The question here is at which pressure the width of the top valence band of LaAlO3 (cubic perovskite) reaches 1.70 eV, within 0.03 eV, and we answer it with r2SCAN calculations in the unnamed plane-wave code. The settings open to us are -1, 0, 7 and 100 GPa, and no runs are possible in between.

A first run at 0 GPa comes out at 1.11 eV.

Since the value is too low and one point alone gives no direction, we try 7 GPa next, which yields 1.13 eV.

That moved in the right direction without reaching the target, so we continue to 100 GPa and get 1.70 eV.

This meets the tolerance, and the search is finished.